**The strain along [100] under uniaxial stress that gives BaSrCu2O4 (Amm2) a chosen uniaxial stress**

This entry finds the strain along [100] under uniaxial stress at which the uniaxial stress of BaSrCu2O4 (Amm2) reaches -2.14 GPa, within 0.20 GPa. Calculations with PBE in GPAW supply each value. Runs are possible at -1.6, -0.8, +0.8 and +1.6 % only.

At +0.8 %, the first calculation gives 1.04 GPa. So far the result is too high, and more stretching needs more tensile stress. The next run therefore uses -0.8 % and yields -1.10 GPa. A straight line through the last two runs reaches the target at about -1.58 %. The nearest available setting is -1.6 %, and it gives -2.26 GPa. This lies within the tolerance, so the search stops here.

The table that follows collects the runs described above in chronological order.

| strain (%) | uniaxial stress (GPa) |
|---|---|
| 0.8 | 1.04 |
| -0.8 | -1.10 |
| -1.6 | -2.26 |